**Matching a target minimum direct gap within crystals of space group Cm**

Which of 14 crystals of space group Cm has a minimum direct gap of 3.1 eV, within 0.1 eV? We calculate the minimum direct gap one candidate at a time with PBE in CP2K. A relaxation with r2SCAN provides the crystal structures for these calculations. Each candidate comes with a known mean atomic mass, listed below.

| candidate | mean atomic mass (u) |
|---|---|
| MgZr2ZnO6 | 36.8 |
| GaAlSb2 | 85.1 |
| ScAlGa2O6 | 30.7 |
| MgZrO3 | 32.7 |
| Y2SiGeO7 | 35.5 |
| Al2GaInSe6 | 71.2 |
| Ti2SnPb3O9 | 65.3 |
| Y2AlBN4 | 34.0 |
| Zn4Cd2Te3S3 | 80.4 |
| Sc3Al2InN6 | 32.3 |
| Al5In2As6P | 60.4 |
| Ge2Sb2Te4Se | 108.7 |
| Al3Ga3Sb2As4 | 69.4 |
| Al2Ga3InN6 | 38.5 |

The choice follows a trend from earlier results for crystals of space group Cm: where the mean atomic mass is higher, the minimum direct gap is mostly smaller.

The search begins with Y2AlBN4. Its minimum direct gap is 2.2 eV. The last value lies below the target, so the next candidate needs a lower mean atomic mass. We choose ScAlGa2O6 (30.7 u), which gives 3.1 eV. This crystal is the one the search looks for, so it ends here.